The mean nearest-neighbour distance of HfSiC2 (R3m) should come to 1.942 Å, within 0.002 Å. Calculations in CP2K 2026.2 with PBE show at which pressure this happens. Runs are possible only at 0, 3, 6 and 9 GPa.

We start at 0 GPa and get 1.974 Å.

With the value too high, the search turns to 6 GPa, because pressure usually brings the atoms closer together. The run gives 1.952 Å.

A straight line through the last two results puts the target at roughly 8.7 GPa. At 9 GPa, the nearest setting available, the value is 1.943 Å.

The result is close enough to the target of 1.942 Å. The search stops here.